Locating a wanted bulk modulus among crystals that contain zirconium

The search covers 13 crystals that contain zirconium and seeks a bulk modulus of 102 GPa, within 6 GPa, using PET-OMat-S in UPET for one candidate after another.

For each candidate, the mean nearest-neighbour distance is already known from earlier calculations:

| candidate | mean nearest-neighbour distance (Å) |
|---|---|
| ScZrMnCo (P4mm) | 2.734 |
| ZrHfCo4Si4 (Cmmm) | 2.369 |
| Zr2TaSiC2 (P3m1) | 2.350 |
| ZrTi2CoSi4 (Pm) | 2.431 |
| ZrGaIr4 (F-43m) | 2.752 |
| Sr2ZrNbO6 (P4/mmm) | 2.226 |
| ZrHf2MoC4 (C2/m) | 2.264 |
| Zr2HfTi4TaSi8 (Cm) | 2.524 |
| ZrIrSi2 (Pmn2_1) | 2.566 |
| Zr2Ti3N5 (C2/m) | 2.143 |
| ZrCrCN (P4/mmm) | 2.172 |
| ZrTa2N3 (P-6m2) | 2.251 |
| Zr4SiGe3 (Pmm2) | 2.774 |

For crystals that contain zirconium, earlier results link a larger mean nearest-neighbour distance to a lower bulk modulus in most cases. The choice of the next candidate follows this trend. The search starts with ZrCrCN, whose bulk modulus comes out at 212 GPa. The result exceeds the target. The search moves to a larger mean nearest-neighbour distance and takes ZrIrSi2 (2.566 Å), which gives 171 GPa. That is too high, so the next candidate has a larger mean nearest-neighbour distance: ZrGaIr4, with a mean nearest-neighbour distance of 2.752 Å. It gives 220 GPa. With ZrGaIr4, the result drifts away from the target, so the rule based on the mean nearest-neighbour distance does not hold here. Since the value lies above the target, the search picks Zr4SiGe3, whose mean nearest-neighbour distance of 2.774 Å is larger. It gives 102 GPa. This crystal meets the target of 102 GPa, so no further candidate follows.